### The mean nearest-neighbour distance of crystals of three elements and the search for a target value

Among 11 crystals of three elements, we search for one with a mean nearest-neighbour distance of 2.85 Å within 0.03 Å, calculating each candidate separately with PET-OMat-S in UPET. Each candidate's mean atomic mass is known in advance and is given in the following table.

| candidate | mean atomic mass (u) |
|---|---|
| Ti8Ge7C (F-43m) | 56.5 |
| Ti5TaC6 (C2/m) | 41.0 |
| Nb2GeSn (P3m1) | 94.3 |
| Cu2AuSn (Amm2) | 110.7 |
| Cu2SbBr (R-3m) | 82.2 |
| HfNbC2 (Fmmm) | 73.9 |
| SiGe4C (Cm) | 55.1 |
| CrCo10W (Cm) | 68.8 |
| NbMo3N4 (P-6m2) | 54.6 |
| HfZnCd (Imma) | 118.8 |
| VSi3C4 (P3m1) | 22.9 |

Earlier results for crystals of three elements show that those with a higher mean atomic mass mostly have a larger mean nearest-neighbour distance. This was used to guide the choice of the next candidate. We start with Cu2AuSn, which gives a mean nearest-neighbour distance of 2.70 Å. Too low, so a crystal with a higher mean atomic mass is tried: HfZnCd, at 118.8 u, which gives 2.85 Å. This crystal meets the target within the tolerance, which ended the search after two runs.